Volume per atom of La (bcc) as a function of pressure

The task is to find the pressure at which the volume per atom of La (bcc) reaches 33.556 Å³, within 0.200 Å³. r2SCAN calculations in VASP 6.6.1 provide the answer. The available runs cover 0, 1, 2 and 4 GPa and no settings in between.

The first run, at 0 GPa, gives 38.547 Å³. The current result is too high, and pressure lowers the volume per atom. The search therefore tries 2 GPa next and obtains 35.922 Å³. A straight line through the last two runs reaches the target at about 3.8 GPa. The nearest available setting is 4 GPa, which gives 33.677 Å³. The run at 4 GPa returns 33.677 Å³, which meets the target of 33.556 Å³. We stop after three runs.